# Finding the biaxial strain in the (110) plane that gives MnCuSb (I-4m2) the wanted mean nearest-neighbour distance

I want to know at which biaxial strain in the (110) plane the mean nearest-neighbour distance of MnCuSb (I-4m2) comes to 2.605 Å, within 0.001 Å. To find out, I run PBEsol calculations in GPAW 26.7.0. The settings at which I am able to carry out runs are 0, +0.75, +1.5 and +2.25 %.

My first run is at +0.75 %. The result is 2.593 Å. My result is too low at this point. Since stretching a crystal usually moves its atoms apart, the next setting should be +2.25 %. It gives 2.605 Å. This result lies within the tolerance of the target value, so no further run is needed.